### Finding the shear strain between [100] and [010] that gives GaAlSb2 (Pmc2_1) a chosen minimum direct gap

We want the shear strain between [100] and [010] that brings the minimum direct gap of GaAlSb2 (Pmc2_1) to 0.238 eV. A deviation of up to 0.009 eV is accepted. The runs use PBE, in Quantum ESPRESSO. We can only run the calculations at 0, +1.8, +3.6 and +5.4 %.

To begin, we take 0 %. This yields 0.347 eV. Starting at an extreme setting gave a value that was too high. Only one direction is now open. The next run uses +3.6 % and returns 0.239 eV. That lies within the tolerance. The search is complete after two runs.